Our question concerns Si3Sn2Pb2C3 (R3m): which pressure yields a lattice parameter a of 3.171 Å within 0.006 Å? We proceed by running PET-OMat-S calculations in UPET 0.3.1. Since calculations could be done at 0, 4, 8, 12 and 16 GPa only, the question must be answered among these values.

The search opens with a run at 4 GPa, which gives 3.236 Å.

Because pressure usually shortens the lattice parameters and the current value is too high, the search moves to 8 GPa. The result there is 3.203 Å.

The linear estimate from the last two runs is about 11.9 GPa. The nearest setting we can use is 12 GPa, giving 3.173 Å.

Since this is within the tolerance of the target value, the search is complete after three runs.